Target: a mean nearest-neighbour distance of 2.5316 Å (tolerance 0.0020 Å) for Mg3Cu8Pd (P-4m2), to be reached by adjusting the shear strain between [100] and [001]. Method PBEsol, code VASP 6.6.1. Only the settings 0, +2.25, +4.5 and +6.75 % are available for runs.

At 0 %, the result is 2.5363 Å.

Because the first run sat at the edge of the range and its value was too high, the search can only move in one direction. +2.25 % is next and yields 2.5309 Å.

This matches the target within tolerance. Two runs in total.